Which pressure gives LiCoO2 (R-3m) an effective electron mass of 1.71 mₑ, to within 0.01 mₑ? We find out by calculating with r2SCAN in GPAW. The runs are limited to 0, 5, 10 and 15 GPa, and nothing in between.

We begin with 5 GPa, which gives 1.64 mₑ. We're below the target, but with a single run we can't tell which direction helps. So we run at 10 GPa and get 1.67 mₑ.

The linear estimate from the last two runs puts the target at about 16.7 GPa. So we go to 15 GPa, the nearest setting we have, which gives 1.71 mₑ. Close enough: the result sits within the tolerance, so the search ends here.